At which strain along [100] under uniaxial stress does the mean nearest-neighbour distance of Zn5Ni4Pt (C2/m) reach 2.5235 Å, within 0.0008 Å? We answer this with PBE calculations in CP2K. Calculations are available only at -3, -1.5, 0, +1.5 and +3 %.

The first run, at 0 %, gives 2.5201 Å. The value obtained so far is too low. It is known that stretching a crystal usually moves its atoms apart, so the search moves to +1.5 % and obtains 2.5235 Å. This value falls inside the tolerance, which concludes the search.